Using VASP with G0W0@r2SCAN, I went through 10 crystals of three elements one at a time to find one with a minimum direct gap of 2.66 eV, within 0.10 eV. The crystal structures were relaxed with r2SCAN+D3(BJ) beforehand.

Known mean atomic mass for all candidates:

```
candidate        mean atomic mass (u)
AlIn7Se8 (Cm)                      91
Ga2TeSe (R3m)                      87
H2C7O6 (P-1)                       12
In2TeSe (P-3m1)                   109
AlIn7S8 (Cm)                       68
H10C15O2 (P-1)                      8
Ga2TeSe (P-3m1)                    87
InPS4 (I222)                       46
Al2TeSe (R3m)                      65
AlIn7Te8 (Cm)                     116
```

Earlier results for crystals of three elements show that those with a higher mean atomic mass mostly have a smaller minimum direct gap. That guides which candidate to try.

InPS4 goes first and comes out at 3.93 eV. The result is above the target, so the next candidate should have a higher mean atomic mass. Ga2TeSe (R3m) has 87 u and comes out at 1.45 eV. A linear estimate from the two most recent results suggests a mean atomic mass of approximately 67 u. The nearest remaining candidate is AlIn7S8, with 68 u, which yields 2.07 eV. That's too low, so next is a crystal with a lower mean atomic mass: Al2TeSe (R3m), at 65 u. It gives 2.52 eV. Nothing found after four runs. The goal was 2.66 eV, and the results point to a mean atomic mass somewhere between 46 u and 65 u. No candidate left to try sits in that range. The nearest value came from Al2TeSe (R3m), with 2.52 eV.